Aim of this experiment: find, among 13 crystals of space group P2/m, one with a formation energy of -0.4027 eV/atom (tolerance 0.1000 eV/atom). Method: MACE-MPA-0 in MACE, one candidate after the other.

Earlier calculations already give the mean nearest-neighbour distance for every candidate. These values are collected in the following table.

```
candidate      mean nearest-neighbour distance (Å)
Al5Co                                         2.61
CrAgWS4                                       2.40
Y6ScBN8                                       2.27
Zr3SiO8                                       1.98
FeCoNi                                        2.48
PdPt5Sn8                                      2.74
Fe3CoNiPt3                                    2.62
WMo5                                          2.73
TaMoAs4                                       2.60
SrLi8CdB4O12                                  1.66
Sr4ZrHf2SnO12                                 2.18
HfMoTe2Se2                                    2.67
HfTi3O8                                       1.99
```

Earlier results for crystals of space group P2/m show that those with a larger mean nearest-neighbour distance mostly have a higher formation energy. This guides the choice of the next candidate.

The first calculation, for FeCoNi, gives 0.0195 eV/atom. The value exceeds the target. A candidate with a smaller mean nearest-neighbour distance is CrAgWS4 (2.40 Å), and its result is -0.4341 eV/atom. Hence this crystal is the one we set out to find, and the search ends.